The aim is to find the biaxial strain in the (11-20) plane at which the volume per atom of Li3P (P6_3/mmc) reaches 14.64 Å³, within 0.03 Å³. Calculations with PBE in VASP 6.6.1 are used. Runs can be made at -0.5, 0, +0.5 and +1 % and at no other settings.

At +0.5 %, the first run yields 14.72 Å³.

As the value is too high and stretching a crystal usually gives it more volume, the next run uses -0.5 %. The result is 14.47 Å³.

By linear estimate from the last two runs, the target lies at about +0.18 %. The run at 0 %, the nearest setting available, gives 14.59 Å³.

Settings 0 % and +0.5 % are neighbours, and their results lie on either side of the target, 14.64 Å³. Neither is within tolerance, so no setting qualifies. The closest result is 14.59 Å³, for 0 %, and a straight line between the two reaches the target at about +0.19 %.